## Screening crystals that contain silicon by effective hole mass

Target: effective hole mass of 0.96 mₑ ± 0.08 mₑ among 12 crystals that contain silicon. Candidates are calculated one by one with SCAN in VASP 6.6.1.

Earlier calculations give the band gap of each candidate:

| candidate | band gap (eV) |
|---|---|
| BaNa2SiS4 (I-42m) | 3.4 |
| Mg4HfSiO8 (F-43m) | 5.2 |
| HfSi2SnO8 (Cmmm) | 3.6 |
| HfSi2C3 (P6_3mc) | 1.3 |
| KGaSiO4 (P6_3) | 4.6 |
| Si3P4 (P-43m) | 0.7 |
| HfSiC2 (P3m1) | 1.5 |
| KAlSiO4 (P6_3) | 5.2 |
| La3AgSiS7 (P6_3) | 2.3 |
| La6Ag2SiGeS14 (P3) | 2.3 |
| ZrSi4GeN8 (F-43m) | 3.3 |
| SiGeSn2O8 (Pmmm) | 1.8 |

In earlier results for crystals that contain silicon, band gap and effective hole mass mostly rise together: a larger band gap goes with a larger effective hole mass. The next candidate is chosen on that basis.

The first candidate is La3AgSiS7. Its effective hole mass comes out as 1.27 mₑ. To bring the value down, HfSiC2 is chosen for its smaller band gap (1.5 eV). Result: 0.98 mₑ. The result is close enough to 0.96 mₑ, and the search ends with this crystal.